**Finding a crystal among crystals that contain aluminium that has the wanted formation energy**

Question: which of 10 crystals that contain aluminium reaches a formation energy of −0.71 eV/atom, to within 0.07 eV/atom? Candidates are run one after another with PBE in VASP 6.6.1. The volume per atom of every candidate is already known from earlier calculations:

```
candidate	structure	volume per atom (Å³)
AlGa6InSb8	F-43m	30.84
Al2Ga2Pd7	P-6m2	15.86
LuScAl2O6	P4/mmm	9.81
AlRu3	Immm	13.76
Al6Sb2P3N	P3m1	21.86
Al4NiCuIr2	Cmmm	13.23
AlGaIn2O4	P-3m1	12.67
CaMnAl3Pt6	P6_3/mmc	16.35
Al2GaSb3	Cmcm	29.03
YSc2Al2N5	Immm	11.20
```

For crystals that contain aluminium, earlier results point to a rule: a larger volume per atom usually means a higher formation energy. That guides the choice of candidates.

1. The first candidate is YSc2Al2N5, with a formation energy of −1.37 eV/atom.
2. That is too low, so next comes a crystal with a larger volume per atom: CaMnAl3Pt6, at 16.35 Å³. It gives −0.75 eV/atom.

That matches the target of −0.71 eV/atom, so the search ends here.